This search looks among 12 crystals that contain selenium for one whose effective electron mass equals 0.067 mₑ, within 0.010 mₑ. Candidates are calculated one after the other with PBE in VASP.

For each candidate, the minimum direct gap is already known from previous calculations and is listed below.

```
candidate        structure  minimum direct gap (eV)
ZnPb2Se2S               Cm                    1.423
NaLiTaNbSe6             R3                    0.696
Ca2GaCuSe4           I-42m                    0.905
Zn6Te4SeS             C222                    0.949
K2ZrZnSe4            F-43m                    1.287
RbLiSe        half-Heusler                    2.130
Zn2Cd2TeSe3           Fmm2                    0.605
MgZnCd3Te4Se          C222                    0.875
Zn3HgSeS3             P3m1                    0.735
ZnCdTeSe              P3m1                    0.623
Cd5Te3Se2               Cm                    0.393
Mg2Cd2TeSe3             Cm                    1.019
```

For crystals that contain selenium, earlier results indicate that the effective electron mass is mostly larger where the minimum direct gap is larger. The search uses this to decide which candidate to try.

For the first candidate, RbLiSe, the calculation gives 0.309 mₑ. The last result exceeds the target, so ZnPb2Se2S is calculated next, with a smaller minimum direct gap of 1.423 eV. It gives 0.319 mₑ. The result for ZnPb2Se2S moved away from the target, against the rule of thumb, so the minimum direct gap is not all that decides the outcome. The search continues. Since the value is too high, a candidate with a smaller minimum direct gap is chosen next. This is ZnCdTeSe, whose minimum direct gap is 0.623 eV, and its result is 0.070 mₑ. With this result inside the tolerance, the crystal is identified, and the workflow stops after three runs.